## Biaxial strain in the (100) plane required for a chosen density in Si3Ge3SnC (Cm)

Using tblite at the GFN1-xTB level, we searched for the biaxial strain in the (100) plane giving Si3Ge3SnC (Cm) a density of 4.35 g/cm³, within 0.01 g/cm³. Calculations can only be run at the following settings: 0, +0.5, +1 and +1.5 %.

A first calculation at 0 % yields 4.38 g/cm³.

Stretching a crystal usually lowers its density, as is well established. With the value too high, the search moves to +0.5 % and obtains 4.35 g/cm³. Close enough to 4.35 g/cm³, so the search is complete.